I wanted to know at which biaxial strain in the (110) plane the minimum direct gap of Rb4ZrSe4 (P-43m) would come to 2.654 eV, within 0.006 eV. This was worked out with PBEsol calculations in VASP. We were able to run the calculations at -2, -1, 0, +1 and +2 % and at no other settings.

A first run was made at 0 %. It gave 2.643 eV. The value was below the target. Since one run could not show the direction, a second run was made at +1 %, which gave 2.596 eV. Going the other way, the next run was made at -1 %. It gave 2.672 eV. No setting met the tolerance. Neighbouring settings -1 % and 0 % gave results on either side of 2.654 eV, yet both were too far from it. Of the two, 0 % came closest with 2.643 eV. Interpolating linearly between them gave an estimate of about -0.4 %.

All the runs described above are listed in the table below, in the order in which they were carried out.

```
strain (%)  minimum direct gap (eV)
0                             2.643
1                             2.596
-1                            2.672
```